### Adjustment of strain along [010] under uniaxial stress for a prescribed transverse strain of TiW (Cmmm)

The strain along [010] under uniaxial stress at which the transverse strain of TiW (Cmmm) comes to 1.0 %, within 0.1 %, is sought. Calculations were performed with PET-MAD-S 1.6 in UPET. No settings other than -3, -1.5, +1.5 and +3 % were considered in the calculations.

The value obtained in the first run, at -1.5 %, is 0.5 %. The next run used -3 %, which gave 1.0 %. This setting was chosen on the side indicated by physics, since a crystal that is stretched in one direction usually shrinks across it and the preceding value was too low. The target 1.0 % is thereby reached within the tolerance, and no further runs were made.